Objective: one of 14 crystals that contain bromine with a minimum direct gap of 3.175 eV, to within 0.300 eV. Method: G0W0@PBE in VASP 6.6.1, one candidate per run. Structural relaxation was performed with PBEsol before the property calculations. Known values of mean atomic mass for all candidates are as follows.

\begin{tabular}{lrr}
\hline
candidate & structure & mean atomic mass (u) \\
\hline
K3BaSe2Br & P4/mmm & 70 \\
CsBr & rock salt & 106 \\
TlBr & rock salt & 142 \\
NaBr & zinc blende & 51 \\
Ag2BrCl & P3m1 & 83 \\
BaNa4S2Br2 & P4/mmm & 50 \\
Cs2Ge2I3Br3 & Cm & 103 \\
LiBr & rock salt & 43 \\
Cs3I2Br & I4/mmm & 122 \\
CsSnI2Br & P4/mmm & 117 \\
NaBr & rock salt & 51 \\
K3BrCl2 & P-3m1 & 45 \\
KBr & rock salt & 60 \\
RbBr & rock salt & 83 \\
\hline
\end{tabular}

For crystals that contain bromine, a smaller minimum direct gap is mostly found together with a higher mean atomic mass, according to earlier results. Candidates are chosen accordingly. Starting with NaBr (rock salt), the minimum direct gap is 6.755 eV. Since the result is too high, the next candidate has a higher mean atomic mass. CsBr, with 106 u, gives 6.895 eV. The value for CsBr does not follow the expected dependence on mean atomic mass. The search proceeds with the remaining candidates. Since the result is too high, the next candidate has a higher mean atomic mass. Cs3I2Br, with 122 u, gives 6.173 eV. The next candidate, TlBr, has a higher mean atomic mass of 142 u, chosen because the last result was too high. Its result is 3.087 eV. As this result lies within tolerance of the target value, this crystal is the one sought.